Goal: find the biaxial strain in the (001) plane at which the volume per atom of Si3Ge2Sn3C4 (Cm) is 16.131 Å³, give or take 0.040 Å³. The calculations are done with r2SCAN in VASP 6.6.1. The available settings are -1.6, -0.8, 0, +0.8 and +1.6 %, and no others can be run.

We start at 0 % and get 16.506 Å³. The value so far is too high. Since stretching a crystal usually gives it more volume, the next setting to try is −1.6 %, and it gives 16.114 Å³. The target of 16.131 Å³ is met within the tolerance, and the search ends here.